# Finding a target density among crystals that contain rhenium

The task is to find, among 12 crystals that contain rhenium, a crystal with a density of 6.6 g/cm³, within 0.4 g/cm³. We calculate the density for one candidate after another, with r2SCAN in GPAW.

The table below lists the mean atomic mass of each candidate, which is already known.

| candidate | mean atomic mass (u) |
|---|---|
| Co2ReGe (Heusler) | 94.2 |
| NbRe (Cmmm) | 139.6 |
| Ga2Re (P6_3/mmc) | 108.6 |
| ReMo3 (P4/mmm) | 118.5 |
| TaReSi (Ima2) | 131.7 |
| ZrHfRe4 (P6_3mc) | 169.1 |
| ReB3 (R-3m) | 54.7 |
| GaAgRe2 (P4/mmm) | 137.5 |
| MgReN2 (P6_3/mmc) | 59.6 |
| ReWMoO9 (P3m1) | 50.8 |
| NaReO4 (I4_1/a) | 45.5 |
| InAgRe2 (P4/mmm) | 148.8 |

Earlier results for crystals that contain rhenium show that those with a higher mean atomic mass mostly have a higher density. We use this to guide the choice of candidates. For Ga2Re, the first crystal we calculate, the density is 11.2 g/cm³. That lies above the target, so we look for a lower mean atomic mass. The choice is ReWMoO9, whose mean atomic mass is 50.8 u, and the result is 6.3 g/cm³. The result lies within the tolerance, which makes this the crystal sought. No further candidates need to be checked.